# Tuning the lattice parameter c of AuSbAsCl (P3m1) by pressure

Which pressure gives AuSbAsCl (P3m1) a lattice parameter c of 22.44 Å, within 0.02 Å? Runs with LDA in SIESTA 5.4.2 settle it. The search is limited to 0, 2, 4 and 6 GPa, as runs at other settings are not possible.

The first run, at 0 GPa, gives 22.32 Å. Starting at the extreme setting left a value that is too low. Every remaining setting lies on one side. The next run uses 2 GPa and gives 22.44 Å. This is within the tolerance of the target, so the search ends.